## Finding the pressure that gives Au (fcc) the wanted mean nearest-neighbour distance

Goal: find the pressure at which the mean nearest-neighbour distance of Au (fcc) is 2.874 Å, give or take 0.002 Å. The calculations are done with PBEsol in Quantum ESPRESSO. The available settings are 0, 1.5, 3, 4.5 and 6 GPa, and no others can be run.

Our first run is at 0 GPa, with a result of 2.885 Å.

The value so far is too high. Since pressure usually brings the atoms closer together, the next setting to try is 3 GPa, and it gives 2.869 Å.

From a straight line through the last two points, the target should be at roughly 2.1 GPa. At 1.5 GPa, the nearest setting, we get 2.877 Å.

No setting hits the target here. 1.5 GPa and 3 GPa sit next to each other and their results bracket 2.874 Å, yet both miss the tolerance. The nearest one is 1.5 GPa, at 2.877 Å, and interpolating linearly between them puts the target at roughly 2.1 GPa.